The target is a lattice parameter a of 5.74 Å for BaSrHf2O6 (Imm2), with a tolerance of 0.01 Å. The setting varied is pressure. Each run is an r2SCAN calculation in the unnamed code. Calculations can be run at 0, 5, 10 and 20 GPa and at no other settings.

First run: 5.85 Å at 0 GPa. So far the result is too high. Since pressure usually shortens the lattice parameters, the search moves to 10 GPa. The value there is 5.74 Å. The result meets the target within the tolerance. No further runs are needed.